### BN (R3m): reaching a target volume per atom by varying the strain along [11-20] under uniaxial stress

For BN (R3m), the task is to find the strain along [11-20] under uniaxial stress at which the volume per atom comes to 8.71 Å³, give or take 0.01 Å³. The runs were done with LDA in Quantum ESPRESSO 7.5. Keep in mind that we can only run the calculations at -2, -1, 0, +1 and +2 %, so the answer has to be one of those settings.

A first run at 0 % gives 8.65 Å³.

The current result is too low, and stretching a crystal usually gives it more volume. Putting those two together, the next setting to try was +2 %. It gave 8.77 Å³.

If the value changed linearly, the target would be reached near +1.0 %. So the next run is at +1 %, the nearest setting available, giving 8.71 Å³.

That is close enough to 8.71 Å³, so no further runs were needed.